The lattice parameter c of CaCu2O3 (Pmmn) as a function of share of O replaced by H

For CaCu2O3 (Pmmn), we want the share of O replaced by H at which its lattice parameter c equals 3.57 Å within 0.01 Å. Runs with PET-OMat-S in UPET 0.3.1 settle this. Calculations were possible only at 0, 4.17, 8.33 and 16.67 %.

We start at 0 %, which gives 3.63 Å. Because the starting setting was already at the edge of the range, a result that is too high leaves the search with only one direction to move in. Trying 4.17 % next gives 3.61 Å. The step helped but fell short, so we push on to 16.67 %. The result is 3.57 Å. Since the result now agrees with the target within the tolerance, no further runs are needed.